The aim here is to find the biaxial strain in the (001) plane at which the density of SrHF (half-Heusler) equals 3.489 g/cm³ to within 0.007 g/cm³. The calculations use PBE as implemented in CP2K. Calculations are available only at -1.5, -0.75, 0, +0.75 and +1.5 %.

At −1.5 %, the starting point, the value is 3.604 g/cm³. So far the value is too high. It is known that stretching a crystal usually lowers its density. The next run accordingly used 0 % and obtained 3.530 g/cm³.

From a linear estimate through the last two points, the target lies at about +0.83 %. The next run therefore uses +0.75 % and gives 3.493 g/cm³. The value falls within the tolerance, which ends the search after three runs.